Our task is to find the strain along [0001] under uniaxial stress that brings the mean nearest-neighbour distance of LiHO (R3m) to 1.2872 Å, within 0.0008 Å. Each trial is a calculation with PBEsol, run in VASP 6.6.1. Only a fixed set of settings can be run: -4.5, -3, -1.5 and 0 %.

We start at 0 %. The result is 1.3018 Å.
Here the result is too high. Since stretching a crystal usually moves its atoms apart, we can tell where to look rather than guess. The next run uses -3 %, and it yields 1.2913 Å.
Drawing a straight line through the last two results, we expect the target near -4.2 %. We run at -4.5 %, the closest setting available, and obtain 1.2868 Å.
That is close enough to 1.2872 Å, and we can stop here.